### Ru (hcp): finding the strain along [1-100] under uniaxial stress that gives a chosen phonon-limited resistivity at 300 K

This section determines the strain along [1-100] under uniaxial stress at which Ru (hcp) attains a phonon-limited resistivity at 300 K of 6.21 μΩ cm, with a tolerance of 0.05 μΩ cm. All runs use PBEsol in the unnamed plane-wave code. Only the settings 0, +1.2, +2.4 and +3.6 % can be computed.

A first calculation at 0 % gives 6.00 μΩ cm.
With the first run at the edge of the range and its value too low, one side of the range is closed. The next run is at +1.2 %. Its value is 6.24 μΩ cm.
This lies within the tolerance. The search ends here.